The aim is to find the pressure for which ZrMoCN (R3m) has a volume per atom of 11.229 Å³, with a tolerance of 0.020 Å³. Each run is a calculation with r2SCAN in VASP 6.6.1. Results can be looked up for the settings 0, 3, 6 and 12 GPa, but not for any intermediate setting.

The first run, at 6 GPa, gives 11.109 Å³.

The value so far is too low. Since pressure lowers the volume per atom, the next run moves to 3 GPa, which gives 11.220 Å³. That is close enough to the target of 11.229 Å³, and the search ends after two runs.